### Minimum direct gap of crystals of space group Fddd: locating a target value

Search among 8 crystals of space group Fddd for a minimum direct gap of 3.415 eV, within 0.090 eV. Each candidate is calculated separately with PBEsol, using GPAW. The crystal structures had been relaxed with PBE beforehand. Known in advance for every candidate: the mean atomic mass.

<table>
<tr><th>candidate</th><th>mean atomic mass (u)</th></tr>
<tr><td>InHO</td><td>43.94</td></tr>
<tr><td>YHO</td><td>35.30</td></tr>
<tr><td>InOF</td><td>49.94</td></tr>
<tr><td>Na2TeO4</td><td>33.94</td></tr>
<tr><td>Rb2Pd3Te4</td><td>111.18</td></tr>
<tr><td>Na2SO4</td><td>20.29</td></tr>
<tr><td>Na2SeO4</td><td>26.99</td></tr>
<tr><td>Na2PtO3</td><td>48.18</td></tr>
</table>

In earlier results for crystals of space group Fddd, the mean atomic mass and the minimum direct gap mostly move in opposite directions: a higher mean atomic mass, a smaller minimum direct gap. This trend guides the search among the candidates. The first candidate is Na2SO4. Its minimum direct gap comes out at 4.960 eV. To lower the result, InOF is taken next, with a higher mean atomic mass of 49.94 u. It gives 1.232 eV. A line through the last two points meets the target at a mean atomic mass of about 32.58 u. Na2TeO4, with 33.94 u, lies closest and yields 2.336 eV. To raise the result, Na2SeO4 is taken next, with a lower mean atomic mass of 26.99 u. It gives 3.364 eV. The result is within the tolerance, so this is the crystal that was looked for.